Setting the pressure to get the target volume per atom for N (Pa-3)

The question was what pressure brings the volume per atom of N (Pa-3) to 14.343 Å³, give or take 0.400 Å³. I searched for the answer with r2SCAN+D3(BJ) in the unnamed plane-wave code. I can't choose the setting freely. The runs can be done at 0, 1.5, 3 and 4.5 GPa and at no other values.

I began with 0 GPa, which gave 21.426 Å³. The value so far was too high. Since pressure lowers the volume per atom, I knew which side to go to, and the next run at 1.5 GPa gave 16.988 Å³. Following a straight line through the last two results, I expected the target near 2.4 GPa. So I tried 3 GPa, the nearest setting, and got 15.405 Å³. The last two runs, joined by a straight line, point to about 4.0 GPa. I went with 4.5 GPa, the closest I could do, which gave 14.419 Å³. That falls within the tolerance, so I did not need further runs. It took four runs in all.